The question was at which biaxial strain in the (100) plane the density of AlB2N3 (I-4m2) would be 3.455 g/cm³, with a tolerance of 0.006 g/cm³. It was answered by runs with PET-OMat-S in UPET. The runs were restricted to the following settings: -1, -0.5, 0, +0.5 and +1 %.

At 0 %, the starting point, the result was 3.397 g/cm³. It was known that stretching a crystal usually lowers its density. As the value was too low, −0.5 % was chosen next, and it gave 3.427 g/cm³. A straight line through the last two runs reached the target at about −0.97 %. The nearest available setting, −1 %, gave 3.456 g/cm³. This lay within the tolerance, and no further settings were tried.